The task is to find, among 12 crystals of three elements, one with an electronic permittivity of 3.2 ± 0.1. Candidates are calculated one by one with PBE in VASP.

Earlier calculations give the minimum direct gap for each candidate. They are listed below.

```
candidate  structure  minimum direct gap (eV)
Ca2Ta2O7       Fd-3m                      2.3
GaHO2         Pmn2_1                      3.0
SrTiO3          Imma                      1.9
CdPbF4          R-3m                      3.7
VCu3S4         P-43m                      1.3
NbGaO4          Cmmm                      1.6
Zn3CdF8        Pm-3m                      3.1
TaAlO4          Cmmm                      1.9
Sr4PdO6         R-3c                      1.6
Cs2HfCl6       Fm-3m                      4.3
ScSbO4          Cmmm                      1.4
Mg3Se2S         P3m1                      2.6
```

Earlier results for crystals of three elements show that a larger minimum direct gap mostly goes with a lower electronic permittivity. This guides the choice among the candidates.

The first calculation, for Sr4PdO6, gives 5.0. That is too high. The next candidate has a larger minimum direct gap. It is GaHO2, at 3.0 eV, and it gives 4.0. A linear estimate from the last two results gives a minimum direct gap of about 4.1 eV. The nearest remaining candidate is Cs2HfCl6, with 4.3 eV. Its result is 2.7. By a straight line through the last two results, the target lies near a minimum direct gap of 3.8 eV. CdPbF4 comes closest among the rest (3.7 eV) and gives 3.1. This is the crystal that was sought. The search ends.